Search over thickness of a film with (010) faces for a target density of states near the Fermi level of ZrNi (Cmcm)

Which thickness of a film with (010) faces gives ZrNi (Cmcm) a density of states near the Fermi level of 1.00 states/eV per atom within 0.01 states/eV per atom? Calculations with PBE in Quantum ESPRESSO answer this. Only 5, 10, 15 and 20 Å can be used as settings for the runs.

At 15 Å, the first calculation yields 0.91 states/eV per atom.

The result falls short of the target. A run at 5 Å shows which way to move, giving 1.00 states/eV per atom.

This meets the target within the tolerance, which ends the search.